Among 11 crystals that contain carbon, I looked for one with a volume per atom of 10.5 Å³ to within 0.5 Å³. The calculations were done with rev-vdW-DF2 in VASP, one candidate at a time.

We already know the mean atomic mass of all the candidates. They are listed here:

| candidate | structure | mean atomic mass (u) |
|---|---|---|
| Ge2PbC3 | P3m1 | 64.75 |
| AlBCO | P3m1 | 16.45 |
| Pb3SeC | P3m1 | 142.52 |
| GePbTeC | P3m1 | 104.86 |
| GePbC2 | R3m | 75.96 |
| TaSi2C3 | Imm2 | 45.53 |
| GaCBr | P-3m1 | 53.88 |
| V2GaC | R3m | 45.90 |
| NbC | R3m | 52.46 |
| ZrGeSnC | P3m1 | 73.64 |
| CO | rock salt | 14.00 |

Among crystals that contain carbon, a higher mean atomic mass has mostly gone with a larger volume per atom in earlier results. That helped decide which candidate to try. Starting with GaCBr, the result was 17.2 Å³. Too high, so the search moved to a lower mean atomic mass. The next candidate, CO with 14.00 u, gave 7.8 Å³. The linear estimate from the last two results is a mean atomic mass of about 25.45 u. The remaining candidate nearest to that is AlBCO, at 16.45 u, and it gave 9.8 Å³. Since the result is below the target, I moved to a higher mean atomic mass and took TaSi2C3 (45.53 u), which gave 11.6 Å³. The short version is that the search found nothing. Its guiding rule and the values we have so far point to a mean atomic mass between 16.45 u and 45.53 u for the crystal we are after. Among the candidates still untried, none has a value in that interval. Of everything we computed, AlBCO was nearest, at 9.8 Å³.